**Biaxial strain in the (001) plane needed for a given density in SiGeSn2O8 (P2/m)**

Search over biaxial strain in the (001) plane for SiGeSn2O8 (P2/m). Target density: 6.38 g/cm³ ± 0.01 g/cm³. Method PBEsol, program VASP. We can compute at -3, -2, -1 and 0 %, and at no setting in between.

The starting run, at 0 %, yields 6.22 g/cm³. As stretching a crystal usually lowers its density, a value that is too low calls for a step toward -1 %. That run gives 6.27 g/cm³. Drawing a line through the last two results gives about -3.2 %. At -3 % the result is 6.38 g/cm³. This is within tolerance of the target, so the search ends.

All runs described above are listed below in the order they were made.

```
strain (%),density (g/cm³)
0,6.22
-1,6.27
-3,6.38
```